For ZrPtTe2Se2 (single layer), the task is to find the biaxial strain in its plane at which the film height comes to 3.36 Å, give or take 0.01 Å. The runs were done with r2SCAN in VASP 6.6.1. One thing to be aware of is that the setting cannot be varied freely. Runs are possible at -1.5, 0, +1.5 and +3 % and at no other values.

Starting at 0 %, the value is 3.42 Å. Too high so far. To see which way the value moves, a second run was made at +3 %, with the result 3.30 Å.

If the value changed linearly, the target would be reached near +1.5 %. So the next run is at +1.5 %, the nearest setting available, giving 3.36 Å. This is close enough to the target of 3.36 Å, and the search ends after three runs.

For reference, here is every run in the order it was done.

\begin{tabular}{lr}
\hline
strain (\%) & height (Å) \\
\hline
0 & 3.42 \\
3 & 3.30 \\
1.5 & 3.36 \\
\hline
\end{tabular}